Among 12 crystals that contain aluminium, we look for one whose minimum direct gap lies within 0.1 eV of 2.8 eV. The calculations use GPAW at the MS2 level, one candidate at a time. Before these calculations, all structures had been relaxed with PBEsol.

Below, the candidates are listed together with their mean atomic mass, which is known beforehand.

| candidate | structure | mean atomic mass (u) |
|---|---|---|
| AlBiO3 | cubic perovskite | 57 |
| AlGa2P3 | Cm | 43 |
| Al4RuOs | C2/m | 67 |
| LaAlO3 | P3m1 | 43 |
| GaAlAs2 | Pmc2_1 | 62 |
| AlBiO3 | P4mm | 57 |
| ZnAl4CdO8 | F-43m | 30 |
| InAlN2 | Pm | 42 |
| Al5Ga3N8 | Cm | 29 |
| AlIn3N4 | P-43m | 53 |
| InAlN2 | P3m1 | 42 |
| AlGa2N3 | Cm | 35 |

The choice of candidate is guided by earlier results for crystals that contain aluminium: in these, the mean atomic mass and minimum direct gap mostly move in opposite directions, so a higher mean atomic mass points to a smaller minimum direct gap.

The calculation for AlGa2P3, the first candidate, yields a minimum direct gap of 2.2 eV. The last result is short of the target, so the search moves to AlGa2N3, which has a lower mean atomic mass (35 u). It returns 2.8 eV. The value is close enough to 2.8 eV, so this is the crystal required.